Our aim was to locate the strain along [010] under uniaxial stress at which BaSnS2 (P2_1/c) has a band gap of 2.285 eV, allowing a deviation of 0.008 eV, and we did this through a series of HSE06@PBE calculations in GPAW. The structures used here were relaxed beforehand with r2SCAN. Only the settings -1, 0, +1 and +2 % were available for runs, and no values between them have been computed.

Our starting point was +1 %, where the calculation gave 2.237 eV. As the value fell short of the target and one point could not show the way, we added a run at 0 %, which returned 2.290 eV. That is close enough to the target of 2.285 eV, and no further runs were needed.